## Screening of crystals that contain nitrogen for a target band gap

Among 9 crystals that contain nitrogen, a crystal with a band gap of 1.8 eV (tolerance 0.1 eV) is sought. Candidates are calculated one after the other with HSE06@PBE using GPAW. The calculations were performed on structures previously relaxed at the PBEsol level. The candidates are listed below together with their known mean atomic mass.

| candidate | structure | mean atomic mass (u) |
|---|---|---|
| InAlN2 | R-3m | 42 |
| SrZn2N2 | P-3m1 | 49 |
| Ca2NCl | P-3m1 | 32 |
| MgGa2GeN4 | Pmm2 | 37 |
| Zn2SiGeN4 | P2_1 | 36 |
| Al3Ga2BN6 | P31m | 26 |
| Si2PbN4 | Pm | 46 |
| YGaInN3 | Cm | 53 |
| MgMoN2 | P6_3/mmc | 37 |

Among crystals that contain nitrogen, those with a higher mean atomic mass have mostly been found to have a smaller band gap. The choice is guided accordingly.

For MgGa2GeN4, the first candidate, a band gap of 2.3 eV is calculated. Too high a value calls for a higher mean atomic mass, and InAlN2, with 42 u, is calculated next, yielding 3.0 eV. Contrary to the rule of thumb, the result for InAlN2 moved away from the target. The mean atomic mass is therefore not a sufficient guide, and the search is continued. Since the result is too high, a higher mean atomic mass is required. The candidate SrZn2N2 (49 u) gives 1.8 eV. The search is ended here, since this crystal is the one sought. It was found after three runs.